# Finding a crystal with a given density among crystals that contain oxygen

The search runs over 10 crystals that contain oxygen. The target density is 8.4 g/cm³, within 0.1 g/cm³. One candidate at a time gets an LAK calculation in VASP 6.6.1.

The mean atomic mass is available for all candidates. Here are the values:

| candidate | mean atomic mass (u) |
|---|---|
| Mg2TiGeO6 (R3) | 26.5 |
| TiSnPb2O6 (R3m) | 67.7 |
| Ca2ZrSnO6 (Fm-3m) | 38.6 |
| CrW3O12 (P4/mmm) | 49.7 |
| Sr2PdO3 (Immm) | 54.9 |
| YScO3 (P3m1) | 36.4 |
| Ba2ScTaO6 (Fm-3m) | 59.7 |
| CaSnB2O6 (R-3) | 27.6 |
| LaYSc2O6 (P3m1) | 41.4 |
| SiGeSn2O8 (C2/m) | 38.8 |

We can lean on earlier results for crystals that contain oxygen. In those, the density is mostly higher where the mean atomic mass is higher. So we pick candidates with that in mind.

We calculate Mg2TiGeO6 first and get 4.3 g/cm³.

We fell short. So we pick TiSnPb2O6, which has a higher mean atomic mass of 67.7 u. The result is 8.4 g/cm³.

That result falls inside the tolerance. The search ends here with this crystal, after two runs.